The aim is to find, among 11 crystals of four elements, a crystal with a volume per atom of 24.3 Å³, to within 0.8 Å³. Each candidate is calculated in turn with PBE in VASP.

The table shows the mean atomic mass, which is known for all candidates.

| candidate | mean atomic mass (u) |
|---|---|
| Zn4GaAuOs2 (R-3m) | 113.6 |
| AlGaIn2Sb4 (P1) | 101.7 |
| La2InAu2Ge (P3m1) | 143.2 |
| Zr4Mo2BN (P-3m1) | 72.7 |
| SnPb4Te4Se (Imm2) | 153.7 |
| Dy3Mn2Co9B4 (P6/mmm) | 65.1 |
| Mg2Mn2Te3Se (P3m1) | 77.5 |
| CoPdIr2Si8 (R-3m) | 64.5 |
| Zr2VCo3Si3 (Amm2) | 54.9 |
| Ga2InAsP2 (I-4m2) | 65.2 |
| Ba3Mn4Bi6Sb2 (Pbam) | 141.9 |

Within crystals of four elements, earlier results link a higher mean atomic mass to a larger volume per atom in most cases. I let this steer the search.

The search begins with Zr2VCo3Si3, with a volume per atom of 13.8 Å³. The result is below the target. Next is AlGaIn2Sb4, whose mean atomic mass is higher at 101.7 u. It gives 33.2 Å³. A straight line through the last two results puts the target at a mean atomic mass of about 80.2 u. Of those left, Mg2Mn2Te3Se comes nearest (77.5 u), and it gives 24.4 Å³. That puts it within the tolerance of the target, so this is the crystal sought, found after three runs.